Among 15 films with (11-20) faces, one with an electron affinity of 1.875 eV is sought, within 0.100 eV. The electron affinity comes from HSE06@PBE runs in GPAW, one candidate after the other. Before these calculations, each structure was relaxed with PBEsol.

Each candidate's band gap is already known from earlier calculations, as listed below.

```
candidate,crystal structure,film,band gap (eV)
CaMgS2(11-20),R-3m,7.7 Å,3.3
MgZnSe2(11-20),–,"8 Å, Se at the surface",3.4
MgBeO2(11-20),P3m1,13.5 Å,5.0
GaSb(11-20),wurtzite,8.6 Å,1.4
ZnGeO3(11-20),R-3,5.0 Å,3.8
Zn5Si5C5S3O2(11-20),–,"8 Å, O at the surface",1.4
Al2GaInN4(11-20),P3m1,4.8 Å,2.2
LiTaO3(11-20),R3c,5.1 Å,5.7
CaMg2Bi2(11-20),P-3m1,9.5 Å,1.1
CsNbF6(11-20),R-3,12.0 Å,8.1
Zn2Cd2Te3S(11-20),–,"9 Å, S at the surface",2.2
Al2AsP(11-20),P3m1,15.7 Å,2.3
Al5Ga3In2N10(11-20),–,"8 Å, In at the surface",2.5
GaInN2(11-20),P3m1,10.1 Å,1.6
YAlO3(11-20),–,"8 Å, O at the surface",5.7
```

Among films with (11-20) faces, a larger band gap has mostly gone with a smaller electron affinity in earlier results. The choice follows this trend.

1. The search starts with MgZnSe2(11-20), which gives 3.318 eV.
2. The last result is too high. A larger band gap points to LiTaO3(11-20) (5.7 eV), which gives 1.844 eV.

A match. Search finished after two runs.